Finding a crystal of the required density among crystals of space group Imma

This search goes through 11 crystals of space group Imma one at a time, calculating the density with PET-MAD-S 1.6 in UPET 0.3.1, until one reaches 9.59 g/cm³ within 0.20 g/cm³. The mean atomic mass of every candidate is already known and is listed below.

| candidate | mean atomic mass (u) |
|---|---|
| BaSrCl2F2 | 55.6 |
| Hf2SnN4 | 76.0 |
| TaNbC2 | 74.5 |
| Zr3TiN2 | 58.3 |
| MoGeS4 | 49.5 |
| ZrPtS4 | 69.1 |
| Pb4Se3S | 137.2 |
| TiWS4 | 60.0 |
| MgSnO2 | 43.8 |
| Pb2C | 142.1 |
| TeSe | 103.3 |

For crystals of space group Imma, earlier data show a higher density mostly accompanying a higher mean atomic mass. That trend informs which candidate comes next.

1. Starting with TiWS4: 5.37 g/cm³.
2. Too low. Moving to a higher mean atomic mass, we try TeSe (103.3 u), which gives 6.22 g/cm³.
3. Below target, hence a candidate with a higher mean atomic mass: Pb2C, with 142.1 u, giving 9.53 g/cm³.

This crystal meets the target of 9.59 g/cm³, so no further candidates need checking.